## Screening films that contain phosphorus for a target electron affinity

The task is to find, among 11 films that contain phosphorus, a crystal with an electron affinity of 3.688 eV, within 0.050 eV. Candidates are calculated one at a time with PBEsol in VASP.

For each candidate, the band gap from previous calculations is given in the table below.

```
candidate          crystal structure                     film  band gap (eV)
AlIn4Sb2P3(010)                  R3m                    4.3 Å           1.57
Al2AsP(11-20)                    R3m                   17.8 Å           0.90
AlIn4As2P3(010)                   Cm                    4.2 Å           1.69
Al4GaSb4P(11-20)                 R3m                    4.3 Å           1.45
Al2GaP2N(100)                   Imm2                    5.4 Å           0.21
AlInSbP(11-20)                  P3m1                    4.2 Å           1.69
GaIn4As2P3(11-20)                R3m                    8.3 Å           1.15
Sb4AsPS4(010)                     Cm                    3.9 Å           1.28
Al2SbP(11-20)                   P3m1                   10.2 Å           0.89
Al3Ga2As4P(100)                I-4m2                    6.0 Å           0.17
Na3PTeS3(001)                      –  14 Å, Te at the surface           1.65
```

The choice of candidates follows a trend seen in earlier results for films that contain phosphorus, where a larger band gap mostly goes with a smaller electron affinity.

1. The search starts with GaIn4As2P3(11-20), which gives 3.962 eV.
2. The value lies above the target, so Al4GaSb4P(11-20), whose band gap is larger at 1.45 eV, is calculated next. It gives 3.776 eV.
3. A linear estimate based on the last two results points to a band gap of about 1.59 eV, and AlIn4Sb2P3(010), the nearest remaining candidate at 1.57 eV, yields 3.666 eV.

This crystal therefore meets the criterion, and the search stops after three runs.